Which of 10 point defects in crystals that contain aluminium has a defect formation energy of 1.69 eV, within 0.30 eV? Candidates are calculated one at a time, using PBEsol in Quantum ESPRESSO 7.5.

Earlier calculations supply the outward shift of the neighbours for each candidate. The table below gives them.

```
candidate  crystal structure                                             defect  mean outward shift of neighbours (Å)
YAl8Cu4               I4/mmm  Y-on-Al antisite (14-fold site), cell of 26 atoms                                 0.058
TaAlSiC                  R3m                       Ta vacancy, cell of 27 atoms                                 0.035
AlGaO3                    R3         Ga vacancy (6-fold site), cell of 39 atoms                                 0.104
AlB4P2N3                  Cm          N vacancy (site 2 of 3), cell of 29 atoms                                 0.271
Al3Ga2P5                Imm2                 P-on-Ga antisite, cell of 30 atoms                                 0.025
Sc3Al2N5                C2/m  Al-on-Sc antisite (site 1 of 2), cell of 30 atoms                                -0.071
InAlN2                  P3m1                 N-on-Al antisite, cell of 36 atoms                                 0.170
AlInO3              P6_3/mmc                       In vacancy, cell of 29 atoms                                 0.229
Al5W                  P6_322                        W vacancy, cell of 35 atoms                                 0.000
AlGa2InO6                 R3                       Al vacancy, cell of 39 atoms                                 0.191
```

The choice is guided by earlier results for point defects in crystals that contain aluminium. There, a larger outward shift of the neighbours usually means a higher defect formation energy.

1. First up: the N-on-Al antisite in InAlN2, with a calculated defect formation energy of 7.46 eV.
2. That is too high. The next candidate has a smaller outward shift of the neighbours: the W vacancy in Al5W, at 0.000 Å. It gives 1.73 eV.

The result matches 1.69 eV. This crystal is the answer.